# Locating a wanted change in volume per atom among point defects in crystals that contain sulfur

The change in volume per atom of 12 point defects in crystals that contain sulfur is calculated one by one with r2SCAN+D3(BJ) in VASP 6.6.1 until one comes within 0.100 % of −1.126 %.

The table below collects the distance to the site's neighbours of the candidates, as found in earlier calculations.

```
candidate	crystal structure	defect	mean distance to neighbours (Å)
Mo4Se5S3	P3m1	V-doped, cell of 36 atoms	2.416
HfTi4Se5S5	P3m1	20% As	2.595
SnS2	R-3m	Ir-doped, cell of 36 atoms	2.389
ZrMoS4	R3m	Hf-doped, cell of 24 atoms	2.506
Sn4TeSe4S3	P3m1	16.7% As	2.782
Hf2TeSe2S	P3m1	P-doped, cell of 24 atoms	2.524
HfPtSe2S2	Pm	P-doped, cell of 24 atoms	2.567
MoSeS	P-3m1	Sb-doped, cell of 36 atoms	2.749
GaIn3Se2S2	Pm	25% Br	2.856
As2S3	C2/m	12.5% Sn	2.624
ZrHf3S8	C2/m	12.5% As	2.706
Hf2Se3S	P3m1	V-doped, cell of 24 atoms	2.517
```

Since earlier results for point defects in crystals that contain sulfur show a larger distance to the site's neighbours mostly going with a larger change in volume per atom, the distance to the site's neighbours is used to guide the choice.

The first candidate is Ir-doped SnS2, and its change in volume per atom comes out as −1.846 %.

With the value too low, a candidate with a larger distance to the site's neighbours follows. Hf-doped ZrMoS4, whose distance to the site's neighbours is 2.506 Å, gives −0.226 %.

A straight line through the last two results puts the target at a distance to the site's neighbours of about 2.441 Å. Of the candidates left, V-doped Mo4Se5S3 comes nearest (2.416 Å), and it gives −0.635 %.

For reference, the distance to the site's neighbours sought lies in the interval from 2.389 Å to 2.416 Å, as follows from the results so far and the rule used to choose candidates. The untried candidates all lie outside this interval. The search therefore closes without a match, and the closest computed value is −0.635 %, for V-doped Mo4Se5S3.